Biaxial strain in the (0001) plane as a route to a target minimum direct gap in PbBi4Te7 (P-3m1)

The aim is to find the biaxial strain in the (0001) plane at which PbBi4Te7 (P-3m1) has a minimum direct gap of 0.333 eV, within 0.006 eV. Each run is a PBE+D3(BJ) calculation in VASP 6.6.1. A run can be set up at -1.5, -0.75, 0, +0.75 and +1.5 %, but not at any other setting.

The first setting is +1.5 %, and it gives 0.272 eV. The first run used a setting at one end of the range, and its result was too low. Only settings on one side of it remain. The next run uses 0 % and gives 0.334 eV. This is within the tolerance. The search is complete.